Selecting from sheets that contain gallium by effective electron mass

The task is to find, among 10 sheets that contain gallium, one whose effective electron mass equals 0.225 mₑ within 0.010 mₑ. Calculations with r2SCAN+D3(BJ) in the unnamed code are done one candidate at a time.

We begin with known results. Earlier calculations provide the band gap of each candidate, as listed below.

| candidate | form | band gap (eV) |
|---|---|---|
| GaInS2 | single layer | 2.4 |
| Ga4Se3S | single layer | 2.5 |
| Ga2TeSe | single layer | 1.7 |
| GaIn3Se3S | 2 layers | 1.6 |
| GaS | 4 layers | 2.1 |
| Ga2SnI6 | 2 layers | 2.4 |
| Ga2SeS | single layer | 2.6 |
| Ga3In3TeSe5 | single layer | 2.1 |
| ZnGa2S4 | 2 layers | 1.7 |
| GaTeCl | 2 layers | 2.6 |

Earlier results suggest a rule that holds for sheets that contain gallium. Where the band gap is larger, the effective electron mass is mostly larger as well. We follow this rule in choosing candidates. We begin with Ga4Se3S. The result is 0.278 mₑ. The value is too high. A smaller band gap is called for, so GaInS2 comes next (2.4 eV). The result is 0.229 mₑ. With this result the target is met. The search ends here.